This section reports on a search among 8 crystals of space group P6/mmm that contain boron for one with an electron–phonon coupling constant of 0.310, with a tolerance of 0.020. Each candidate is calculated in turn with r2SCAN in the unnamed plane-wave code.

For each candidate, the Drude plasma energy has been determined in earlier calculations. These values are as follows.

```json
[
  {"candidate": "YB2", "Drude plasma energy (eV)": 5.21},
  {"candidate": "VB2", "Drude plasma energy (eV)": 6.15},
  {"candidate": "ScB2", "Drude plasma energy (eV)": 5.59},
  {"candidate": "NbB2", "Drude plasma energy (eV)": 8.64},
  {"candidate": "AlB2", "Drude plasma energy (eV)": 9.16},
  {"candidate": "LuB2", "Drude plasma energy (eV)": 5.85},
  {"candidate": "MgB2", "Drude plasma energy (eV)": 7.09},
  {"candidate": "TaB2", "Drude plasma energy (eV)": 9.35}
]
```

Within crystals of space group P6/mmm that contain boron, earlier results suggest that the electron–phonon coupling constant is mostly larger where the Drude plasma energy is higher. The candidates are chosen with this in mind.

The first candidate is AlB2, whose electron–phonon coupling constant comes out as 0.477. The last result is too high, so a crystal with a lower Drude plasma energy was taken next: NbB2, with a Drude plasma energy of 8.64 eV. It gave 0.801. Against expectation, the value for NbB2 lies further from the target, so the Drude plasma energy cannot account for everything. The search is continued nonetheless. Since the value exceeds the target, the next candidate was chosen with a lower Drude plasma energy. This is LuB2, at 5.85 eV, and the result was 0.371. A linear estimate from the last two results suggests a Drude plasma energy of roughly 5.45 eV. The closest remaining candidate is ScB2, with 5.59 eV, whose calculation yielded 0.319. This crystal meets the requirement, and the search is accordingly closed.